### Search among crystals that contain tellurium for a target density

Which of 11 crystals that contain tellurium has a density of 3.08 g/cm³, within 0.10 g/cm³? Candidates are run in turn with PBEsol in VASP. For guidance, the mean atomic mass of each candidate is known and tabulated here.

| candidate | mean atomic mass (u) |
|---|---|
| Hg6Te5Se (Cm) | 160 |
| WTeO6 (P2_1/c) | 51 |
| Zn4Cd8Te4Se3S5 (P1) | 86 |
| LiCrTe2 (P-3m1) | 79 |
| La4Te2SO3 (C222) | 89 |
| Ge4TeSeS2 (Pmmm) | 70 |
| Sc6CoTe2 (P-62m) | 65 |
| Be6TeS5 (Cm) | 28 |
| Mg2AlAuTe4 (I-42m) | 98 |
| Pb4TeSeS2 (Pmmm) | 137 |
| Ge4Te3S (R3m) | 88 |

Among crystals that contain tellurium, a higher mean atomic mass has mostly gone with a higher density in earlier results, and the search uses this to choose the next candidate.

First candidate: Hg6Te5Se. Calculated density: 7.90 g/cm³.

Too high. Moving to a lower mean atomic mass, Be6TeS5 (28 u) is calculated and yields 3.08 g/cm³.

That matches the target of 3.08 g/cm³, so this crystal is the one sought. The search is complete after two runs.